Matching a desired mean nearest-neighbour distance within crystals of three elements

This search goes through 10 crystals of three elements to find a mean nearest-neighbour distance of 2.29 Å within 0.04 Å. The calculations use MACE-MPA-0+D3(BJ) in MACE, one candidate at a time. The mean atomic mass of each candidate is already known and is listed below.

| candidate | structure | mean atomic mass (u) |
|---|---|---|
| Sc3AlN4 | Cmmm | 27 |
| Mg2As2O7 | C2/m | 28 |
| KMgF3 | cubic perovskite | 24 |
| In2TeSe | P-6m2 | 109 |
| BaZrO3 | I4/mcm | 55 |
| Ce2ZrO6 | P-3m1 | 52 |
| HgCdSe2 | Pmn2_1 | 118 |
| AlHO2 | Pnma | 15 |
| KTaO3 | cubic perovskite | 54 |
| ZrHf2S6 | P-3m1 | 71 |

Earlier results for crystals of three elements show that those with a higher mean atomic mass mostly have a larger mean nearest-neighbour distance. This guides the choice among the candidates.

Candidate 1 is KTaO3. Its mean nearest-neighbour distance is 2.17 Å. This result is too low, so the next candidate should have a higher mean atomic mass. It is ZrHf2S6, with a mean atomic mass of 71 u, and gives 2.54 Å. From a straight line through the last two results, the target lies at a mean atomic mass of about 60 u. The next candidate is BaZrO3, with 55 u. Its result is 2.27 Å. This value is within the tolerance. The search ends with this crystal, after three runs.